Using SevenNet 0.13.0 with SevenNet-l3i5, 13 films with (10-10) faces are screened one at a time for a surface energy of 1.6 J/m², within 0.1 J/m². Earlier calculations give the mean nearest-neighbour distance for every candidate, as listed below.

```
candidate	crystal structure	film	mean nearest-neighbour distance (Å)
Zr2TiN3(10-10)	P-3m1	8.2 Å	2.115
In3Ni2(10-10)	P-3m1	7.5 Å	2.581
Al6SeC3S2(10-10)	P31m	15.5 Å	2.026
CdTe(10-10)	P3_221	13.3 Å	2.781
HfN(10-10)	NiAs type	5.4 Å	2.188
Ni(10-10)	hcp	10.8 Å	2.462
FePd(10-10)	R-3m	4.7 Å	2.443
Sr(10-10)	hcp	7.2 Å	4.217
CrMo3N4(10-10)	P-3m1	12.2 Å	2.099
CoCu3Sn4(10-10)	P-3m1	7.0 Å	2.543
FeSi(10-10)	NiAs type	7.2 Å	2.313
Lu(10-10)	hcp	9.1 Å	3.397
PtRh(10-10)	R-3m	3.9 Å	2.633
```

Among films with (10-10) faces, a larger mean nearest-neighbour distance has mostly gone with a lower surface energy in earlier results, and the search uses this as a guide.

Run 1: FePd(10-10), with 1.3 J/m². The value is below target. A smaller mean nearest-neighbour distance should help, so HfN(10-10) (mean nearest-neighbour distance 2.188 Å) was run next and gives 2.0 J/m². On a linear estimate, the target corresponds to a mean nearest-neighbour distance of about 2.334 Å. Running FeSi(10-10), the closest remaining candidate at 2.313 Å, gives 1.6 J/m². That matches the target of 1.6 J/m², and the search ends after three runs.